Selecting one of the germanium-doped crystals by its substitution energy

I am looking for a crystal among 12 germanium-doped crystals whose substitution energy is 0.98 eV, give or take 0.20 eV. Each candidate is calculated separately with r2SCAN in VASP 6.6.1.

From earlier calculations I already have the distance to the site's neighbours of every candidate. They are listed here.

```
candidate  crystal structure                      defect  mean distance to neighbours (Å)
ScAlN2                    Cm  Ge-doped, cell of 36 atoms                             1.85
ScGa2InO6                 R3  Ge-doped, cell of 40 atoms                             2.00
CaAlSi                 P-6m2  Ge-doped, cell of 24 atoms                             2.44
Co2NiSi6               P-3m1  Ge-doped, cell of 36 atoms                             2.35
SrSiO3      cubic perovskite  Ge-doped, cell of 40 atoms                             1.90
ZrTiCN                   R3m  Ge-doped, cell of 32 atoms                             2.44
In4CdSb4S                R3m  Ge-doped, cell of 30 atoms                             2.62
Pb3O4                   Pbam  Ge-doped, cell of 28 atoms                             2.45
GaAl3N4                 P3m1  Ge-doped, cell of 32 atoms                             1.99
AlIn3P4                P-43m  Ge-doped, cell of 32 atoms                             2.45
AlN                 wurtzite  Ge-doped, cell of 36 atoms                             2.04
ScTaSi2O8              I-4m2  Ge-doped, cell of 36 atoms                             1.73
```

Earlier results for germanium-doped crystals show that those with a larger distance to the site's neighbours mostly have a lower substitution energy. This relation guides the choice among the candidates. The first calculation, for Ge-doped ScGa2InO6, gives a substitution energy of 7.16 eV. That is too high, so the next candidate should have a larger distance to the site's neighbours. I chose Ge-doped In4CdSb4S, whose distance to the site's neighbours is 2.62 Å. It gives 1.10 eV. The result meets the target value 0.98 eV, so this is the crystal I was looking for.